Which shear strain between [1-100] and [0001] gives TaB2 (P6/mmm) the wanted minimum optical phonon frequency

This exercise finds the shear strain between [1-100] and [0001] giving TaB2 (P6/mmm) a minimum optical phonon frequency of 391.9 cm⁻¹, within 2.0 cm⁻¹. All runs are r2SCAN calculations in the unnamed plane-wave code. Only the settings 0, +1.8, +3.6 and +5.4 % are available for runs.

The search begins at +1.8 %, with a result of 404.3 cm⁻¹.

This is too high, and one run does not show which way to go. A second run at +3.6 % gives 392.8 cm⁻¹. This falls within the tolerance. The search is complete after two runs.